Searching crystals of space group P-3m1 for a target mean nearest-neighbour distance

The goal is to find, among 13 crystals of space group P-3m1, one with a mean nearest-neighbour distance of 2.241 Å ± 0.040 Å. Each candidate is calculated with SevenNet-0 in SevenNet 0.13.0.

The table below lists the known mean atomic mass for every candidate.

| candidate | mean atomic mass (u) |
|---|---|
| YbMg2Bi2 | 127.9 |
| ScGaAu2Se4 | 103.1 |
| Co3Cu2 | 60.8 |
| Bi2O3 | 93.2 |
| GeSn | 95.7 |
| K2TiF6 | 26.7 |
| La3Ti2AlO9 | 45.6 |
| Ba3NbSn2O9 | 59.1 |
| IrRu | 146.6 |
| Ba2TiNbS6 | 60.8 |
| In6Au2Sn | 133.5 |
| Mg3Bi2 | 98.2 |
| SrLa2Hf3O9 | 69.7 |

Earlier results for crystals of space group P-3m1 show that those with a higher mean atomic mass mostly have a larger mean nearest-neighbour distance. This guides the choice of the next candidate.

For Ba2TiNbS6, the first candidate, the calculated mean nearest-neighbour distance is 2.657 Å. The result is above the target. We move to a lower mean atomic mass and try K2TiF6 (26.7 u), which gives 2.116 Å. A linear estimate from the last two results points to a mean atomic mass near 34.6 u. The closest remaining candidate is La3Ti2AlO9, at 45.6 u, with a result of 2.078 Å. La3Ti2AlO9 goes against the rule of thumb: its result is further from the target, so other factors besides the mean atomic mass matter. Since the value is too low, we choose Ba3NbSn2O9, whose mean atomic mass is higher at 59.1 u. The result is 2.256 Å. It is the crystal that was looked for, found after four runs.